We sought the thickness of a film with (110) faces at which the net spin moment per atom of NiAg (CsCl type) reaches 0.26 μB, within 0.01 μB. The net spin moment per atom was calculated with PBE in SIESTA 5.4.2. All structures were first relaxed with PBEsol. Only 4.2, 8.5, 12.7 and 17 Å are available as settings for the runs.

At 12.7 Å, the result is 0.19 μB. Since the result is too low, we tried 4.2 Å to see the trend. It gives 0.27 μB. The target was 0.26 μB, and this result is within the tolerance. The search ended after two runs.